The aim is to find, among 14 crystals of space group Pmmm, one with a transverse speed of sound of 2.09 km/s to within 0.06 km/s. Each candidate was calculated in turn with MACE-MPA-0 in MACE 0.3.16. Earlier calculations give the mean nearest-neighbour distance of each candidate:

| candidate | mean nearest-neighbour distance (Å) |
|---|---|
| ZrTiSi2 | 2.681 |
| MnCoNiPt | 2.626 |
| Fe2CoPd | 2.508 |
| Ni2CuIr | 2.576 |
| CaMgSnPBr3 | 2.875 |
| Ta2CuAu | 2.748 |
| BaSrHfTiO6 | 2.182 |
| MnFe2Ni7Pt2 | 2.547 |
| Ta3W5 | 2.777 |
| MnCu3 | 2.581 |
| Ba2ScCu3O7 | 2.063 |
| Fe2Ni2PdPt3 | 2.661 |
| Al8CoNi7 | 2.489 |
| AlCo2Rh | 2.518 |

Earlier results for crystals of space group Pmmm suggest that the transverse speed of sound is mostly lower where the mean nearest-neighbour distance is larger, and the search uses this as a guide.

The first candidate is Fe2Ni2PdPt3, with a transverse speed of sound of 2.51 km/s. The result is above the target, so we moved to CaMgSnPBr3, whose mean nearest-neighbour distance is larger at 2.875 Å. It gives 2.12 km/s. So this is the one, and the search is complete after two runs.